For Ga2Te2ICl (single layer), the question is which biaxial strain in its plane brings the minimum direct gap to 2.52 eV, within 0.01 eV. Runs with HSE03 in VASP settle it. The crystal structures had been relaxed beforehand with another method, PBEsol. For this question the available settings are 0, +0.75, +1.5 and +3 %, and the answer must be drawn from among them.

Starting at 0 %, we find 2.58 eV.

The first run used a setting at one end of the available range, and its value came out too high. Only the settings on one side of it therefore remain, and the next is +0.75 %, which gives 2.52 eV.

That is within the tolerance, and the search stops here.